Out of 8 sheets that contain cadmium, which one has an electron affinity of 4.138 eV within 0.030 eV? Candidates are calculated one at a time with PBE+D3(BJ) in the unnamed code to answer this.

The table below lists the mean nearest-neighbour distance for each candidate, taken from earlier calculations.

| candidate | form | mean nearest-neighbour distance (Å) |
|---|---|---|
| CaCdBr4 | 3 layers | 2.824 |
| CaCdI4 | 4 layers | 3.037 |
| ZnCd3Se4 | 3 layers | 2.622 |
| CdMoTeO6 | 2 layers | 1.874 |
| CdCl2 | 3 layers | 2.492 |
| MgCdCl4 | 2 layers | 2.543 |
| CdBr2 | parallel, Br over a deeper Br | 2.797 |
| MgCdI4 | 4 layers | 2.937 |

Since earlier results for sheets that contain cadmium show that a larger mean nearest-neighbour distance mostly comes with a smaller electron affinity, that relation is used to decide which candidate to try. Starting with CdCl2, the calculation gives 4.627 eV. That is too high, so the next candidate should have a mean nearest-neighbour distance that is larger: MgCdI4, with 2.937 Å. It gives 3.961 eV. Drawing a straight line through the two most recent results suggests a mean nearest-neighbour distance near 2.819 Å, so the next candidate is CaCdBr4, with 2.824 Å, which yields 4.160 eV. This crystal fits the requirement, so no further candidates need to be checked.